Adjusting biaxial strain in the (0001) plane to reach a chosen mean nearest-neighbour distance in ReO3 (P6_322)

The question was at which biaxial strain in the (0001) plane the mean nearest-neighbour distance of ReO3 (P6_322) came to 1.912 Å, within 0.001 Å. This was answered by PBE calculations in CP2K. Only the settings -3, -1.5, 0, +1.5 and +3 % were available for runs.

A first calculation at 0 % gave 1.897 Å. The value so far was too low. Since stretching a crystal usually moves its atoms apart, the next run used +1.5 %, on the side this pointed to, and gave 1.904 Å. Fitting a straight line to the last two runs gave about +3.2 %. The closest setting on hand, +3 %, was run next and gave 1.912 Å. This result was close enough to the target of 1.912 Å, within the tolerance, and the search was finished.